Finding the number of layers that gives BN (P6_3/mmc) a chosen electron affinity

At which number of layers does the electron affinity of BN (P6_3/mmc) come to 2.03 eV, within 0.03 eV? We determine this with LDA in GPAW 26.7.0. Only the settings 1, 2, 3 and 5 layers are open to calculation.

At 1 layer, the first run yields 1.48 eV. A first result below the target at the outermost setting leaves only one direction open. The search therefore turns to 3 layers and finds 1.95 eV. Continuing in the same direction, we calculate at 5 layers and get 2.03 eV. This lies within the tolerance of the target, so the search ends.